**A target volume per atom for Si3Ge7 (R3m): search over the biaxial strain in the (10-10) plane**

The task is set for Si3Ge7 (R3m). At which biaxial strain in the (10-10) plane does its volume per atom come to 22.25 Å³, within 0.06 Å³? Calculations with PBE in GPAW are used to answer this. Calculations can be carried out at -1.6, -0.8, 0, +0.8 and +1.6 %, and at no other settings.

A first run at +1.6 % gives 23.37 Å³. 0 % is chosen next. The reason is that the current value is too high and stretching a crystal usually gives it more volume. The run at 0 % gives 22.80 Å³. By a linear estimate, about −1.54 % is needed. This is rounded to −1.6 %. There, 22.25 Å³ is obtained. The target of 22.25 Å³ is therefore reached within the tolerance. The search stops here.